The target is a film height of 2.828 Å for TaSnS4 (single layer), within 0.005 Å. The setting to vary is biaxial strain in its plane. Each run uses PBE in CP2K. The settings at which a calculation may be performed are restricted to 0, +1, +2 and +3 %.

At 0 %, the first run yields 2.892 Å. An end setting was tried first, and the value was too high. The remaining settings all lie on one side of it. Next comes +2 %, which gives 2.828 Å. This result is within the tolerance. In total the search used two runs.